Finding the strain along [100] under uniaxial stress that gives Si3GeO8 (P2/m) a chosen minimum direct gap

For Si3GeO8 (P2/m), the question is which strain along [100] under uniaxial stress gives a minimum direct gap of 3.804 eV within 0.004 eV. It is answered with PBEsol calculations, run in VASP. The choice is limited to 0, +1, +2 and +3 %, since these are the only settings at which runs can be made.

At 0 %, the first run yields 3.838 eV. The search began at the edge of the available settings, where the result came out too high. This leaves one direction open, and the run with +1 % gives 3.802 eV. The result lies within the tolerance, and the search stops here. By interpolation between the runs, the setting for exactly 3.804 eV is about +0.94 %.